### Strain along [11-20] under uniaxial stress needed for a chosen band gap in TiSnS4 (P3m1)

This entry tracks a search for the strain along [11-20] under uniaxial stress that brings the band gap of TiSnS4 (P3m1) to 0.286 eV, within 0.007 eV, using PBE+D3(BJ) calculations in VASP 6.6.1. Bear in mind that we can only look at -2.25, -1.5, -0.75 and 0 %, since those are the settings for which runs can be done here.

At 0 %, the starting point, the result is 0.380 eV. The first run sat at one end of the available settings and its value came out too high. That leaves only the settings on one side, so the next run uses -1.5 %, which gives 0.290 eV. The search is finished: the result lies within the tolerance, reached in two runs.